There are 10 crystals of three elements to choose from. We want a minimum direct gap of 1.437 eV, with a tolerance of 0.200 eV. VASP 6.6.1 computes one candidate at a time with HSE06. A separate relaxation with PBEsol gave the crystal structures.

We already know the mean atomic mass of every candidate. The table lists these values.

| candidate | structure | mean atomic mass (u) |
|---|---|---|
| K2PtH4 | I4/mmm | 39.62 |
| GaBSb2 | P-4m2 | 81.01 |
| BaCuSb | P6_3/mmc | 107.55 |
| BeCd2Te3 | P3m1 | 102.77 |
| Ge3SnTe4 | Cm | 105.88 |
| Ta3VO10 | Cm | 53.84 |
| TiSi2O6 | C2 | 22.23 |
| Cs2TiCl6 | Fm-3m | 58.49 |
| KNaI2 | R-3m | 78.97 |
| SnSeS | I4_1md | 76.58 |

For crystals of three elements, mean atomic masses and minimum direct gaps mostly move in opposite directions in earlier results. So a higher mean atomic mass points to a smaller minimum direct gap. The choice follows this rule. GaBSb2 is calculated first. Its minimum direct gap is 0.563 eV. This is too low. So a crystal with a lower mean atomic mass comes next. That is SnSeS, with a mean atomic mass of 76.58 u. It gives 1.391 eV. That is the crystal we wanted. The search took two runs.